For BN (P-6m2), the biaxial strain in the (0001) plane giving a band gap of 5.712 eV within 0.010 eV is located by calculations with G0W0@PBE in VASP. All structures were relaxed with r2SCAN+rVV10 before these calculations. Runs can be performed at 0, +1, +2 and +3 %, and at no other setting.

At 0 %, the first run yields 5.967 eV.
The first run used the extreme setting at one end of the available range, and its value was already too high. Only settings on one side of it could therefore bring the value down, and the next run used +1 %, which gave 5.890 eV.
A straight line through the last two runs reaches the target at about +3.3 %. The nearest available setting is +3 %, which gives 5.715 eV.
This lies within the tolerance of the target value, and the search ends here.